The question here is which share of Ti replaced by Hf gives ZrTi3N4 (C2/m) a formation energy of -1.778 eV/atom, within 0.006 eV/atom, and we settled it with PBE calculations in CP2K. Calculations are available only at 0, 33.3, 66.7 and 100 %, so the answer is limited to these settings.

A first calculation at 66.7 % yields -1.857 eV/atom. As the result is too low and the direction is not yet known, a second run at 100 % followed, giving -1.889 eV/atom. Moving the wrong way, the result called for a run on the other side, at 33.3 %, which yields -1.813 eV/atom. The last two runs, joined by a straight line, suggest roughly 3 %, and the nearest setting we could use, 0 %, yields -1.777 eV/atom. That is close enough to the target, -1.778 eV/atom, and the search stops here after four runs.